**Locating a desired density among crystals of space group R3m that contain nitrogen**

To find which of 8 crystals of space group R3m that contain nitrogen has a density of 5.82 g/cm³ within 0.06 g/cm³, I calculated the candidates one by one using the unnamed code at the PBEsol level. The search draws on the known mean atomic mass of each candidate, given in this table.

```
candidate,mean atomic mass (u)
AlGa4P2N3,40.98
B5As2PN2,26.29
Al2In3N5,46.85
Al5As2PN2,34.37
Ga2In5N7,57.97
Ga5As2PN2,55.74
In5As2PN2,78.29
Ga5As2P2N,57.44
```

Earlier results show a tendency among crystals of space group R3m that contain nitrogen: a higher mean atomic mass mostly goes with a higher density. This served as a guide for the choice.

I began with Ga2In5N7, which gave 6.73 g/cm³.

This is too high, so I turned to a crystal with a lower mean atomic mass: AlGa4P2N3, whose mean atomic mass is 40.98 u. It gave 4.74 g/cm³.

I estimated the required mean atomic mass at about 50.20 u with a straight line through the last two points. Al2In3N5, at 46.85 u, was the closest match left and gave 5.79 g/cm³.

Its value matches the target of 5.82 g/cm³ within the tolerance, so this is the crystal I was looking for.